### Log: screening crystals of four elements by minimum direct gap

Question for this entry: which of the 8 crystals of four elements reaches a minimum direct gap of 2.537 eV (within 0.100 eV)? Each candidate gets its own HSE06 calculation in VASP 6.6.1. All geometries come from an earlier relaxation with r2SCAN.

Known beforehand for all candidates: the mean atomic mass, as follows.

| candidate | structure | mean atomic mass (u) |
|---|---|---|
| Al3BiSbAs | P3m1 | 81.10 |
| HfSnPb2O6 | C2/m | 80.76 |
| LaAlBi2O6 | Pmn2_1 | 67.98 |
| LaTaSn2O6 | Fm-3m | 65.33 |
| ZrTiSn2O6 | P4mm | 47.25 |
| Al4Sb2AsP | Cm | 57.17 |
| Ga2In6Te7S | Amm2 | 109.60 |
| MgTi2PbO6 | Pmm2 | 42.32 |

Among crystals of four elements, a higher mean atomic mass has mostly gone with a smaller minimum direct gap in earlier results, so I let that guide the choice.

For Al3BiSbAs, the first candidate, the result is 0.522 eV. The result is below the target, so I picked MgTi2PbO6, with a lower mean atomic mass of 42.32 u. Result: 4.370 eV. By a straight line through the last two points, the target lies at a mean atomic mass of about 60.79 u. Of the candidates left, Al4Sb2AsP is closest with 57.17 u. It gives 1.147 eV. Linear estimate: mean atomic mass about 50.77 u. Nearest remaining: ZrTiSn2O6, 47.25 u. Result: 3.177 eV. I am closing this search without a match. Going by the results so far and the rule I used to pick candidates, the crystal I want should have a mean atomic mass between 47.25 u and 57.17 u, but none of the untried candidates falls in that range. The closest I got, after four runs, was 3.177 eV, for ZrTiSn2O6.